The target is a mean nearest-neighbour distance of 2.0210 Å for CuSnO2 (P4mm), within 0.0020 Å. I varied the biaxial strain in the (001) plane and calculated each setting with rev-vdW-DF2 in CP2K. At the moment the only settings I can compute are -3.6, -2.4, -1.2 and 0 %.

At 0 %, the first result is 2.0528 Å.

The current value is too high. The relevant fact here is that stretching a crystal usually moves its atoms apart. Following it, the next setting is −2.4 %. That run gives 2.0217 Å.

That result meets the target within the tolerance. No further runs are needed.